We ask which of 13 crystals that contain titanium has an electronic permittivity of 5.7, within 0.2. The electronic permittivity is calculated with PBEsol in VASP, one candidate at a time.

Earlier calculations provide the minimum direct gap for all of the candidates, summarised in the table that follows.

```
candidate     structure  minimum direct gap (eV)
ZrTiO4           Pmc2_1                      3.1
Y2HfTiO7             Cm                      4.3
SrCaTi2O6         Fm-3m                      1.8
HfTi3O8            C222                      2.3
Zr2HfTiO8           P-1                      2.5
TiPtGe     half-Heusler                      1.8
Sc2Ti2O7           C2/m                      3.8
HfTiGe2O8          C2/m                      1.4
TiAg4S4           I-42m                      1.7
ZrTiPb2O6          Imm2                      2.7
ZrHf2TiO8         I-42m                      3.5
ZrHfTi2O8          P422                      3.0
MgTiO3              R-3                      3.6
```

Earlier results for crystals that contain titanium show that those with a larger minimum direct gap mostly have a lower electronic permittivity. This trend guides the choice among the candidates. We begin with Sc2Ti2O7, for which the calculation gives 4.7. That falls short of the target, which points to a smaller minimum direct gap. The next candidate is MgTiO3 (3.6 eV), and it yields 4.7. Since the value is too low, we move to a crystal with a smaller minimum direct gap, namely ZrTiO4 at 3.1 eV. Its result is 3.8. The value for ZrTiO4 went away from the target rather than toward it. Clearly the minimum direct gap is not the whole story, and the search continues. Being below the target, this result leads us to Zr2HfTiO8, which has a smaller minimum direct gap of 2.5 eV. The calculation returns 5.7. That crystal meets the target within the tolerance, so the search concludes here, having taken four runs.